At which pressure does the density of states near the Fermi level of Cs2TlNiF6 (Fm-3m) come to 0.17 states/eV per atom? We accept results within 0.01 states/eV per atom. The calculations use PBEsol in GPAW. Before these calculations, the structures had been relaxed with a different method, LDA. Only the following settings are possible for the runs: 0, 5, 10 and 15 GPa.

The first run is at 0 GPa. It gives 0.22 states/eV per atom. The search started at one end of the range, and the result was too high. That leaves only the settings on one side. I chose 10 GPa for the next run. The result was 0.14 states/eV per atom. The last two runs give a linear estimate of about 6.2 GPa. The nearest available setting is 5 GPa. It gives 0.17 states/eV per atom. That is close enough to the target of 0.17 states/eV per atom. The search stops here.